### Search over share of P replaced by As for a target density in GaIn3P4 (Amm2)

For GaIn3P4 (Amm2), the goal is a density of 5.39 g/cm³ within 0.04 g/cm³, and the share of P replaced by As that gives it is sought through PBE+D3(BJ) calculations in VASP. The available settings were limited to 0, 25, 50, 75 and 100 %.

At 75 %, the first run yields 5.27 g/cm³. The result lies below the target. To find out which way to move, the next run is made at 25 %, which gives 4.86 g/cm³. From a linear estimate through the last two runs, the target lies near 90 %, so the next run is at 100 %, the closest setting available. It gives 5.46 g/cm³. None of the settings meets the tolerance. The results for 75 % and 100 %, which are neighbours, lie on either side of 5.39 g/cm³. Closest is 100 % with 5.46 g/cm³, and linear interpolation between the two places the target near 91 %.